Determination of the biaxial strain in its plane required for a target electron affinity in In6Se5S (single layer)

For In6Se5S (single layer), the biaxial strain in its plane required to bring the electron affinity to 4.114 eV, within 0.030 eV, was established by a series of PBEsol calculations with VASP 6.6.1. The search is limited to the values -2.4, -1.2, 0, +1.2 and +2.4 %, at which calculations can be performed.

The search was started at 0 %, where 4.400 eV was found. The value was too high. To establish the direction of the change, a further run was carried out at −2.4 %, which gave 4.131 eV. With this value, the target is reproduced within the tolerance, and the search was terminated.